**BaCaAl7Ga (P2): density against biaxial strain in the (010) plane**

Target: a density of 3.138 g/cm³ for BaCaAl7Ga (P2), within 0.007 g/cm³. The biaxial strain in the (010) plane is varied in PBE runs with GPAW. We can run at -2, -1, 0, +1 and +2 % only.

At 0 %, the first run gives 3.208 g/cm³. The current result is too high. This points to +1 %, because stretching a crystal usually lowers its density, and the run at +1 % gives 3.174 g/cm³.

Drawing a straight line through the last two results puts the target near +2.1 %. The closest available setting is +2 %, which gives 3.136 g/cm³. This is within tolerance of the target, so the search ends.